The question to be answered is which of 10 films that contain nitrogen has an ionisation energy of 5.8 eV, within 0.2 eV. The ionisation energy is calculated for one candidate at a time with PBE in CP2K 2026.2. The geometries were taken from an earlier relaxation carried out with LDA.

The band gap of each candidate is known from earlier calculations and is listed in the table below.

| candidate | crystal structure | film | band gap (eV) |
|---|---|---|---|
| Ge3N4(0001) | P6_3/m | 6.1 Å | 1.241 |
| AlGaInN3(001) | P2_1 | 4.9 Å | 1.348 |
| YScAl2N4(110) | – | 8 Å, Y at the surface | 0.299 |
| GaInAsN(11-20) | P3m1 | 7.1 Å | 0.259 |
| AlN(10-10) | wurtzite | 8.0 Å | 2.734 |
| Ga5AsP2N2(11-20) | R3m | 7.2 Å | 1.065 |
| Si2GeN4(010) | P2_1/m | 5.9 Å | 1.679 |
| LuScAl2N4(110) | – | 8 Å, Lu at the surface | 0.664 |
| InN(11-20) | wurtzite | 7.0 Å | 0.546 |
| ScGaN2(11-20) | R-3m | 9.3 Å | 1.207 |

The selection is guided by earlier results for films that contain nitrogen, in which a larger band gap mostly accompanies a higher ionisation energy.

The first candidate chosen is YScAl2N4(110). Its ionisation energy is calculated as 1.8 eV.

As the result is too low, Si2GeN4(010) is taken next, its band gap of 1.679 eV being larger. The calculation gives 6.2 eV.

If the last two results are joined by a straight line, the target corresponds to a band gap of roughly 1.554 eV. Among those not yet calculated, AlGaInN3(001) (1.348 eV) is nearest, and the result is 5.8 eV.

The crystal sought has thus been found, after three runs.